# Finding a crystal with a given longitudinal speed of sound among crystals of space group I-42m that contain phosphorus

This search covers 10 crystals of space group I-42m that contain phosphorus. The target longitudinal speed of sound is 6.611 km/s, with a tolerance of 0.100 km/s. One candidate at a time is calculated with GFN1-xTB, using tblite 0.8.0. We know the mean atomic mass of each candidate in advance. The table shows these values.

```
candidate  mean atomic mass (u)
Al4AsP3                   34.47
Ga4SbAsP2                 67.19
B4AsP3                    26.39
Ga4SbAs2P                 72.68
Al4SbAsP2                 45.82
In4As3P                   89.38
In4AsP3                   78.39
In4SbP3                   84.25
Al4As3P                   45.46
InB3P4                    33.89
```

We use a rule from earlier results for crystals of space group I-42m that contain phosphorus. In these crystals, the longitudinal speed of sound mostly falls as the mean atomic mass rises. So a higher mean atomic mass points to a lower longitudinal speed of sound.

The first candidate is Ga4SbAsP2. Its longitudinal speed of sound comes out at 4.775 km/s. The value lies below the target. So the next candidate should have a lower mean atomic mass. We take Al4SbAsP2, whose mean atomic mass is 45.82 u. The result is 5.640 km/s. The value is too low. We therefore choose a crystal with a lower mean atomic mass. That crystal is InB3P4, with 33.89 u. It gives 7.408 km/s. A linear estimate from the last two results points to a mean atomic mass of about 39.27 u. The closest remaining candidate is Al4AsP3, with 34.47 u. Its result is 6.631 km/s. This is within the tolerance of the target. This crystal is the one we were looking for.